# Adjusting the strain along [001] under uniaxial stress until NiWO4 (P2/c) has the required volume per atom

Which strain along [001] under uniaxial stress puts the volume per atom of NiWO4 (P2/c) at 10.333 Å³, within 0.007 Å³? Calculations with PBEsol in VASP 6.6.1 settle it. Runs are only available at -3.6, -2.4, -1.2 and 0 %.

A first run at 0 % gives 10.426 Å³. So far the result is too high. Because stretching a crystal usually gives it more volume, the setting moves to -1.2 %, which gives 10.381 Å³. A straight line through the last two runs reaches the target at about -2.5 %. The nearest available setting is -2.4 %, which gives 10.337 Å³. Close enough to 10.333 Å³, so that ends the search after three runs.